## Screening crystals that contain aluminium for a target minimum direct gap

Target: a minimum direct gap of 1.42 eV, within 0.20 eV, among 10 crystals that contain aluminium. Each candidate is calculated in turn with mBJ in VASP. The calculations use structures relaxed with PBE.

The mean atomic mass of each candidate is already known:

| candidate | mean atomic mass (u) |
|---|---|
| TaAlO4 (C2/m) | 45.32 |
| ScAlO3 (C2/m) | 23.99 |
| Al5GaN6 (P3m1) | 24.06 |
| Al4SbAs3 (Amm2) | 56.81 |
| Al5Sb2As2P (Cm) | 55.92 |
| ScAlN2 (R-3m) | 24.99 |
| Sc2AlInN4 (P2/m) | 35.97 |
| YScAl2O6 (I-42m) | 28.38 |
| Sc2AlN3 (Immm) | 26.49 |
| Al2SiGeO7 (Cm) | 24.24 |

The choice is guided by earlier results for crystals that contain aluminium: where the mean atomic mass is higher, the minimum direct gap is mostly smaller.

We start with Sc2AlInN4, which gives 2.40 eV.

This is too high, so a crystal with a higher mean atomic mass is next: TaAlO4, at 45.32 u. It gives 5.60 eV.

Against the rule of thumb, TaAlO4 moved the result away from the target. The mean atomic mass is not all that counts, and the search goes on. Since the value exceeds the target, Al4SbAs3 follows, with a higher mean atomic mass (56.81 u) and a result of 1.44 eV.

This crystal satisfies the target within tolerance and is the one sought.